Among 9 crystals that contain bromine, one with a formation energy of -1.284 eV/atom to within 0.040 eV/atom is sought. Candidates are calculated one after another, using PBEsol in VASP 6.6.1. The candidates and their mean nearest-neighbour distance, known from earlier calculations, are as follows.

| candidate | structure | mean nearest-neighbour distance (Å) |
|---|---|---|
| CuPb2BrO2 | R-3m | 2.243 |
| CsSnIBrCl | Pmm2 | 3.057 |
| Ni2PBr | P-4m2 | 2.224 |
| CsRbBr2 | P-3m1 | 3.483 |
| Mg4AsBr5 | P-62m | 2.603 |
| Cd2AsBr | P3m1 | 2.629 |
| Ag2BrCl | Amm2 | 2.742 |
| Tl2Ge2Br3Cl3 | P-4m2 | 2.820 |
| Tl2IBr | P4/mmm | 3.369 |

Earlier results for crystals that contain bromine show that those with a larger mean nearest-neighbour distance mostly have a lower formation energy. This guides the choice of candidates.

The first calculation, for Ag2BrCl, gives -0.374 eV/atom. Since the value exceeds the target, the search moves to a larger mean nearest-neighbour distance and takes CsRbBr2 (3.483 Å). Its result is -1.854 eV/atom. From the last two results, a linear estimate locates the target at a mean nearest-neighbour distance of about 3.198 Å. CsSnIBrCl, at 3.057 Å, is the closest candidate left and gives -1.288 eV/atom. This meets the target within the tolerance, and the crystal sought is thus identified.